## A search over point defects in crystals that contain selenium for a given change in volume per atom

The task is to find, among 10 point defects in crystals that contain selenium, a crystal with a change in volume per atom of -2.5 %, within 0.2 %. Candidates are calculated one after another with rev-vdW-DF2 in VASP. The distance to the site's neighbours of each candidate is known from earlier calculations and is listed in the following table.

| candidate | crystal structure | defect | mean distance to neighbours (Å) |
|---|---|---|---|
| Pt2Se3S | P3m1 | 3.7% Br | 2.654 |
| Ga3InSe4 | P3m1 | Te-doped, cell of 32 atoms | 2.659 |
| ScGe2SbSe5 | P3m1 | 12.5% Ga | 2.834 |
| Al4TeSe2S | P3m1 | Bi-doped, cell of 32 atoms | 2.686 |
| TaNbTe2SeS | P3m1 | P-doped, cell of 36 atoms | 2.456 |
| NbMoTeSe3 | P3m1 | S-doped, cell of 24 atoms | 2.444 |
| Mo2SeS3 | P2_1/m | Cl-doped, cell of 24 atoms | 2.526 |
| GaIn3Se2S2 | Pm | 25% Br | 2.867 |
| InGe2BiSe5 | P3m1 | 25% Sb | 2.804 |
| Sn2SeS3 | P3m1 | Al-doped, cell of 24 atoms | 2.485 |

The choice is guided by earlier results for point defects in crystals that contain selenium, which show that those with a larger distance to the site's neighbours mostly have a larger change in volume per atom.

The first candidate is Al-doped Sn2SeS3, and its change in volume per atom comes out as -4.4 %. The value is below the target, which points to a larger distance to the site's neighbours. Accordingly, Pt2Se3S with 3.7% Br (distance to the site's neighbours 2.654 Å) is calculated and gives 0.9 %. From the last two results, a linear estimate places the target near a distance to the site's neighbours of 2.546 Å. Cl-doped Mo2SeS3, with 2.526 Å, is the nearest candidate left and gives -0.9 %. The rule guiding the search and the values computed so far both point to a distance to the site's neighbours from 2.485 Å to 2.526 Å. Every candidate not yet tried lies outside this interval. The search therefore ends after three runs, with Cl-doped Mo2SeS3 closest at -0.9 %.